Selection of a crystal by Debye temperature from crystals of three elements

Which of 14 crystals of three elements has a Debye temperature of 402 K, within 20 K? We calculated the Debye temperature with MACE-MPA-0 in MACE 0.3.16, one candidate at a time. As a starting point, the table below lists the mean nearest-neighbour distance of each candidate as obtained in earlier calculations.

```
candidate     structure  mean nearest-neighbour distance (Å)
InNiSb     half-Heusler                                2.730
LuSc3S4           Pm-3m                                2.632
CoRu2Mo          P4/mmm                                2.660
Al2NiRu         Heusler                                2.550
Sn4Se5S3             Cm                                2.664
Sc2CdO4          spinel                                2.146
Al2FeCo         Heusler                                2.470
Ni2PdPt            Cmmm                                2.630
Lu2PN            P4/mmm                                2.588
GeSn2S3           P-3m1                                2.838
ZrNbO4             R-3m                                2.189
Al8AsP7              R3                                2.345
TaVC2             P-3m1                                2.178
TiTaSi2          Pmc2_1                                2.481
```

Earlier results establish a tendency within crystals of three elements: those with a larger mean nearest-neighbour distance mostly have a lower Debye temperature. The candidates were chosen with this in mind.

1. The calculation for InNiSb, taken first, gives 229 K.
2. To raise the result, we selected a crystal with a smaller mean nearest-neighbour distance: Al2FeCo, at 2.470 Å. Its calculation yields 652 K.
3. Linear estimation from the two most recent results points to a mean nearest-neighbour distance of about 2.624 Å. Among the remaining crystals, Ni2PdPt, with 2.630 Å, is closest and gave 349 K.
4. Fitting a straight line to the last two points, the target corresponds to a mean nearest-neighbour distance near 2.602 Å. Lu2PN, at 2.588 Å, is the nearest candidate left and yields 393 K.

With the tolerance met, this crystal is identified as the one sought.